This entry records a search over biaxial strain in the (001) plane for BaSrRu2O6 (Fm-3m). The target is a density of 6.878 g/cm³, within 0.010 g/cm³, and each run is a SevenNet-0 calculation in SevenNet 0.13.0. The available runs cover -4.5, -3, -1.5 and 0 % and nothing in between.

Starting at 0 %, I obtain 6.660 g/cm³. At this point the value was too low, and it is known that stretching a crystal usually lowers its density. Following that, I tried -3 %, which gave 6.809 g/cm³. A linear estimate gives about -4.4 %. The nearest available setting is -4.5 %, and there the value is 6.882 g/cm³. That is close enough, so no further runs were needed.